We seek the biaxial strain in the (0001) plane at which ZrSe2 (CdI2 type) attains a maximum zone-centre phonon frequency without LO shift of 251.2 cm⁻¹, within 0.6 cm⁻¹, using rev-vdW-DF2 calculations in Quantum ESPRESSO. Calculations are, however, available only at -2.25, -1.5, -0.75 and 0 %, so the answer must be drawn from these settings alone.

The calculation at 0 % returns 242.6 cm⁻¹. −0.75 % is taken next, because the first run, made at the outermost setting, returned a value that was too low and so left only one direction open. The value at −0.75 % is 247.0 cm⁻¹. A linear estimate from the last two points places the target near −1.47 %, so the next run is at −1.5 %, the closest setting available. It gives 251.2 cm⁻¹. This falls within the tolerance, and the search concludes after three runs.